## LuYZrTa (Pmm2): setting the density by varying the biaxial strain in the (001) plane

The aim is to find the biaxial strain in the (001) plane that brings the density of LuYZrTa (Pmm2) to 9.69 g/cm³, with a tolerance of 0.01 g/cm³. Runs were done with PBEsol in GPAW. Runs can only be performed at the following settings: -2.25, -1.5, -0.75 and 0 %.

A first calculation was made at 0 %, giving 9.46 g/cm³. The value so far is too low. Since stretching a crystal usually lowers its density, the next run uses −1.5 %, which gives 9.62 g/cm³. From a straight line through the two most recent results, the target should be met near −2.16 %. The run was made at −2.25 %, the nearest possible setting, giving 9.69 g/cm³. With this, the tolerance is satisfied and the search was stopped.

The runs are summarized in the following table, in chronological order.

```
strain (%),density (g/cm³)
0,9.46
-1.5,9.62
-2.25,9.69
```